It is to be determined at which strain along a shortest lattice vector under uniaxial stress the minimum direct gap of GaInSe2 (single layer) reaches 1.59 eV, within 0.01 eV. This is answered by calculations with PBEsol in SIESTA. Runs are possible at the following settings only: 0, +0.8, +1.6 and +3.2 %.

The initial setting is 0 %, for which the calculation gives 1.71 eV.

The first run was made at the extreme setting of the range, and the value obtained there was too high. Only settings on one side remain, so +1.6 % is run next. It gives 1.59 eV.

The target is thereby met within the tolerance, so no further runs are made.